ZrS3 (P2_1/m): the strain along [100] under uniaxial stress at which a target transverse strain is reached

The question is at which strain along [100] under uniaxial stress the transverse strain of ZrS3 (P2_1/m) reaches 0.232 %, within 0.030 %. It is answered by PET-OMat-S+D3(BJ) calculations in UPET. No settings other than -2, -1, +1 and +2 % are accessible for the runs.

The search is started at +2 %, where −0.308 % results. It is known that a crystal that is stretched in one direction usually shrinks across it. With the current value too low, the search was therefore moved to −1 %, which gave 0.146 %. About −1.6 % is obtained as a linear estimate from the last two runs. −2 % is the nearest setting available, and 0.301 % is found there. The search ends without a setting inside the tolerance. Of the two neighbouring settings −2 % and −1 %, whose results enclose the target of 0.232 %, the closer one is −2 %, at 0.301 %. Linear interpolation between them places 0.232 % at about −1.6 %.